At which biaxial strain in the (0001) plane does the mean nearest-neighbour distance of TiPBr (P3m1) come to 2.472 Å, within a tolerance of 0.001 Å? To answer this, a series of PBE+D3(BJ) calculations was run in VASP. Calculations are available only at -1.5, -1, -0.5 and 0 %, so the answer can be given only in terms of these settings.

The first run, at 0 %, gives 2.483 Å. The value obtained so far is too high, and since stretching a crystal usually moves its atoms apart, the next run was placed at -0.5 %, which gave 2.479 Å. A straight line through the last two runs reaches the target at about -1.38 %. The nearest available setting is -1.5 %, which gives 2.472 Å. Since this agrees with the target of 2.472 Å within the tolerance, no further runs are needed.